The task is to find the strain along [0001] under uniaxial stress at which AlGaIn2O6 (R3) has a density of 6.233 g/cm³. A result within 0.006 g/cm³ counts. We use PBE in VASP. The available settings are 0, +1, +2 and +3 %. No values in between can be computed here.

We start at 0 %. The result is 6.353 g/cm³.

We are too high at the moment. Recall that stretching a crystal usually lowers its density. This points us to +2 %, which gives 6.273 g/cm³.

Draw a straight line through the last two runs. It reaches the target at about +3.0 %. The nearest available setting is +3 %. It gives 6.233 g/cm³.

That meets the tolerance. No further runs are needed.